Calculations with MACE-MPA-0 in MACE 0.3.16 are used, one candidate at a time, to find which of 10 crystals that contain sodium has a formation energy of -2.2930 eV/atom to within 0.0800 eV/atom.

Listed in the following table is the volume per atom of each candidate, as obtained in earlier calculations.

```json
[
  {"candidate": "NaBi2 (cubic Laves)", "volume per atom (Å³)": 34.115},
  {"candidate": "NaLiLa2Sn4O12 (Pm)", "volume per atom (Å³)": 13.138},
  {"candidate": "Na2Li2B2O5 (P1)", "volume per atom (Å³)": 10.688},
  {"candidate": "NaAlGaAgO4 (P-3m1)", "volume per atom (Å³)": 12.064},
  {"candidate": "NaSn2As2 (R-3m)", "volume per atom (Å³)": 26.306},
  {"candidate": "NaLiAl2S4 (C222_1)", "volume per atom (Å³)": 22.333},
  {"candidate": "Na7AgO4 (R-3m)", "volume per atom (Å³)": 20.897},
  {"candidate": "Na2MgSiO4 (C222_1)", "volume per atom (Å³)": 13.418},
  {"candidate": "NaGaO2 (Pna2_1)", "volume per atom (Å³)": 13.760},
  {"candidate": "NaH (rock salt)", "volume per atom (Å³)": 14.362}
]
```

Earlier results for crystals that contain sodium show that those with a larger volume per atom mostly have a higher formation energy. This guides the choice among the candidates.

The first candidate is NaLiAl2S4, with a formation energy of -1.2244 eV/atom.

Next comes NaGaO2, chosen for its smaller volume per atom of 13.760 Å³ because the last result was too high, and it yields -2.0111 eV/atom.

Drawing a straight line through the last two results places the target near a volume per atom of 10.688 Å³. The closest remaining candidate is Na2Li2B2O5, with 10.688 Å³, which yields -2.2948 eV/atom.

Here the tolerance is met, and this crystal is the one that was looked for.